Setting the electron mean free path at 300 K of ZrC (rock salt) by pressure

The goal is the pressure at which ZrC (rock salt) has an electron mean free path at 300 K of 23.6 nm, to within 0.1 nm. Each run uses r2SCAN in the unnamed code. Calculations can be done for 0, 2, 4 and 6 GPa and for no other setting.

Start at 0 GPa. This gives 21.1 nm. The value from the first run is too low. That run used an extreme setting, so every remaining setting lies on one side. We try 4 GPa next and get 22.8 nm. The linear estimate from the last two runs is about 5.9 GPa. We take 6 GPa, the nearest available, and obtain 23.6 nm. This meets the target, 23.6 nm, within the tolerance. The search took three runs.

Below is every run so far, listed in order of execution.

| pressure (GPa) | electron mean free path at 300 K (nm) |
|---|---|
| 0 | 21.1 |
| 4 | 22.8 |
| 6 | 23.6 |